We look for the biaxial strain in the (001) plane at which ZnCdO2 (P-4m2) has an in-plane stress of 0.7 GPa. A difference of 0.2 GPa is allowed. The runs use PET-MAD-S 1.6 in UPET. The choice is limited to -2.4, -1.2, +1.2 and +2.4 %. A run at a setting in between is not possible.

The first run, at −2.4 %, gives −1.8 GPa.

The last run gives a value that is too low. The next setting follows from the fact that more stretching needs more tensile stress. It is +1.2 %, and it gives 0.6 GPa. That is within the tolerance, so the search stops here.